Search for the share of Se replaced by Te that gives Ga2SeS (single layer) a target band gap

At which share of Se replaced by Te does Ga2SeS (single layer) have a band gap of 1.932 eV? A deviation of up to 0.080 eV is accepted. The search uses LDA calculations run in VASP. The set of accessible settings is limited to 0, 25, 50, 75 and 100 %.

The first run is made at 0 %. It gives 2.331 eV. Step one took the extreme setting. The value came out too high. This leaves settings on a single side. 25 % is chosen next. The result is 1.882 eV.

The tolerance is met. The search concludes with two runs in total. By interpolation, the setting for exactly 1.932 eV is about 22.2 %.